### Search for a target maximum zone-centre phonon frequency without LO shift among crystals of space group R3m that contain fluorine

Which of 13 crystals of space group R3m that contain fluorine has a maximum zone-centre phonon frequency without LO shift of 626.98 cm⁻¹, within 10.00 cm⁻¹? The maximum zone-centre phonon frequency without LO shift is calculated with SevenNet-0 in SevenNet 0.13.0, one candidate at a time.

Below is the bulk modulus of each candidate, taken from earlier calculations.

| candidate | bulk modulus (GPa) |
|---|---|
| Pb2ClF3 | 35.4 |
| CaZrO2F2 | 124.1 |
| SmYO2F2 | 119.1 |
| PrYO2F2 | 117.2 |
| Sr2ClF3 | 42.2 |
| BaHfO2F2 | 117.0 |
| BaZrO2F2 | 114.2 |
| CaTiO2F2 | 126.3 |
| CaHfO2F2 | 128.8 |
| LiMg5O3F5 | 78.3 |
| SrCaNF | 59.4 |
| LiHg5O3F5 | 49.7 |
| SrEuNF | 60.2 |

Among crystals of space group R3m that contain fluorine, a higher bulk modulus has mostly gone with a higher maximum zone-centre phonon frequency without LO shift in earlier results. The search uses this to pick the next candidate. A first calculation for LiHg5O3F5 yields 458.24 cm⁻¹. Since the value is below the target, BaZrO2F2 is chosen for its higher bulk modulus of 114.2 GPa. Its result is 686.54 cm⁻¹. Too high, so the search moves to a lower bulk modulus. LiMg5O3F5, with 78.3 GPa, gives 629.94 cm⁻¹. This is the crystal sought. The search took three runs.